A crystal with a set minimum direct gap, chosen from crystals of three elements

Among 14 crystals of three elements, the aim is to find a crystal with a minimum direct gap of 3.774 eV, within 0.200 eV. The calculations use SCAN in VASP and treat one candidate at a time. The crystal structures had been relaxed with HSE06 before these calculations.

The candidates are listed below together with their known mean atomic masses.

```
candidate,mean atomic mass (u)
MgGeO3 (R-3),28.99
MgSc2O4 (R3m),25.46
AlSiP3 (Pnma),29.60
Sc2CdO4 (R3m),38.05
NbCuN2 (R-3m),46.12
SnSiO4 (F-43m),35.13
Pb3TeSe2 (P2/m),151.19
HfPb2Se4 (I4/mmm),129.82
NbAlO4 (P2_12_12),30.65
SiPbO4 (F-43m),49.88
TiSiO4 (F-43m),23.32
GaCuS2 (R-3m),49.35
Sc2ZnO4 (R3m),31.33
NbAuN2 (R-3m),79.47
```

Since earlier results for crystals of three elements show that those with a higher mean atomic mass mostly have a smaller minimum direct gap, the mean atomic mass of each candidate offered a guide to where its minimum direct gap would lie.

For the first candidate, GaCuS2, the calculated minimum direct gap is 1.591 eV.

The result is too low. Turning to a lower mean atomic mass, the next candidate is TiSiO4 (23.32 u), which gives 4.898 eV.

The last two results, joined by a straight line, point to a mean atomic mass of about 32.17 u. Running Sc2ZnO4 (31.33 u), the nearest remaining, gives 3.462 eV.

According to a straight line through the last two results, a mean atomic mass of about 29.59 u should meet the target. The closest of the remaining crystals is AlSiP3, with 29.60 u, which gives 1.535 eV.

For AlSiP3, the value moved away from the target. The mean atomic mass is evidently not the only factor, and the search continues. With the value too low, a candidate with a lower mean atomic mass follows. MgSc2O4, whose mean atomic mass is 25.46 u, gives 3.795 eV.

This crystal is the one that was looked for, and the search ends after five runs.